### Finding the pressure at which CdTiO3 (R-3) reaches a chosen band gap

Using VASP with r2SCAN, several runs were made to find the pressure at which CdTiO3 (R-3) has a band gap of 3.58 eV, allowing a difference of 0.01 eV. No settings other than 0, 2, 4, 6 and 8 GPa can be used in the calculations.

Starting at 0 GPa, the calculated value is 3.48 eV.

Since the first result was too low and it came from the setting at the very end of the range, the search had to move in the only direction left. This led to 4 GPa, which gave 3.54 eV.

From the last two runs, a straight line would reach the target near 6.7 GPa. Since the nearest available setting is 6 GPa, the next run uses it and gives 3.56 eV.

A straight line through the last two runs reaches the target at about 8.0 GPa. The nearest setting available is 8 GPa, which gives 3.58 eV.

This meets the target of 3.58 eV within the tolerance, and the search ends.